### Finding the biaxial strain in the (0001) plane for a set volume per atom in AlGa2As2N (P3m1)

The task is to find the biaxial strain in the (0001) plane that brings the volume per atom of AlGa2As2N (P3m1) to 18.269 Å³, within 0.040 Å³. Each run uses PET-OMAD-S in UPET. Runs are possible at -1.5, -0.75, 0, +0.75 and +1.5 % only.

The initial setting is 0 %, and the result is 18.630 Å³. So far the result is too high, and stretching a crystal usually gives it more volume. The next run therefore uses −1.5 % and yields 18.254 Å³. The value falls within the tolerance of the target, which ends the search.